Which of 13 crystals that contain lead has an effective electron mass of 0.684 mₑ, within 0.080 mₑ? The effective electron mass is calculated with PBE in CP2K, one candidate at a time.

For each candidate, the band gap is already known from previous calculations:

```
candidate	band gap (eV)
Sr2TiPbO6 (Amm2)	0.87
La2SnPbO6 (I4/m)	1.29
CsPbI2Cl (P4/mmm)	1.47
Ba2Ti3PbO9 (P4/mmm)	1.73
Sc2TiPbO6 (Pmn2_1)	2.04
Sr2TiPbO6 (P4mm)	0.50
Cs3Rb5Pb2Cl12 (R32)	4.33
CdPb3Te2Se2 (R3m)	0.62
ZrAl2PbO6 (Imm2)	2.36
Ca2TiPbO6 (Fm-3m)	2.02
Ca3PbO4 (C2/m)	2.58
SiGe3Pb4C8 (I-4m2)	1.07
SrPbO3 (Cmcm)	0.57
```

Within crystals that contain lead, the effective electron mass has mostly been larger where the band gap is larger, according to earlier results. This rule, limited to crystals that contain lead, steers the choice of candidates.

We begin with ZrAl2PbO6. Its effective electron mass comes out as 1.091 mₑ.

That is too high, so the next candidate has a smaller band gap: Ba2Ti3PbO9, with 1.73 eV. It gives 0.615 mₑ.

The search ends with this crystal, after two runs.